# The effective hole mass of crystals of space group Pmm2 and the choice of a crystal

We now seek, among 13 crystals of space group Pmm2, a crystal with an effective hole mass of 0.56 mₑ, allowing 0.06 mₑ. The effective hole mass is obtained with r2SCAN in VASP for one candidate after another. The structures used here are not relaxed with the present method but had been relaxed earlier with PBEsol.

The table below lists the minimum direct gap of each candidate, as known from earlier calculations.

| candidate | minimum direct gap (eV) |
|---|---|
| ScAl2InSb4 | 1.18 |
| Y2HSe2I | 0.68 |
| Si7Ge5 | 0.68 |
| Hf3TiO8 | 3.28 |
| SrHfTiPbO6 | 3.37 |
| Mg2ZnCdO4 | 2.84 |
| Al4Sb3P | 0.95 |
| NbAlPb2O6 | 1.84 |
| Si3Ge3SnC | 0.30 |
| ZnCdSeS | 1.52 |
| Ca2TiSnO6 | 3.74 |
| AlGa2InSb4 | 0.61 |
| Al4SbAs2P | 1.07 |

Earlier results for crystals of space group Pmm2 show that those with a larger minimum direct gap mostly have a larger effective hole mass. This guides the choice of the next candidate.

1. The first candidate is Si3Ge3SnC, whose effective hole mass comes out as 0.14 mₑ.
2. Too low. Following the rule of thumb, we choose ScAl2InSb4, whose minimum direct gap of 1.18 eV is larger, and find 0.32 mₑ.
3. This is too low, so the next candidate should have a larger minimum direct gap: ZnCdSeS, with a minimum direct gap of 1.52 eV. It gives 0.32 mₑ.
4. The value falls short, so we pick NbAlPb2O6, whose minimum direct gap is larger at 1.84 eV. It yields 0.50 mₑ.

With this, the crystal that matches the target of 0.56 mₑ has been found.